Which of 11 crystals that contain lithium has a volume per atom of 9.38 Å³, within 0.60 Å³? The candidates were calculated one at a time with MACE-MPA-0 in MACE 0.3.16 to answer this.

Known values of the mean atomic mass for all candidates are collected in the following table.

```
candidate	structure	mean atomic mass (u)
Li12BiSb3	Pm-3m	41.10
Li2IBr	P4/mmm	55.17
LiCuH2	R-3m	18.13
Li2LaSn	Heusler	67.88
Li8PbO6	R-3	23.91
Li2Ta	Cmmm	64.94
LiNi8	I4/mmm	52.94
LiAsF6	R-3	24.48
LiPtSi	half-Heusler	76.70
Li2ZnSeO	P4/mmm	34.85
Cs2LiGaI6	P4/mmm	110.39
```

The choice of candidates was guided by a trend seen earlier for crystals that contain lithium: where the mean atomic mass is higher, the volume per atom is mostly larger as well.

The first calculation, for Li2IBr, gives a volume per atom of 24.55 Å³. To bring the value down, the search moves to a lower mean atomic mass and takes Li8PbO6 (23.91 u), which gives 9.59 Å³. This crystal meets the target within the tolerance and ends the search.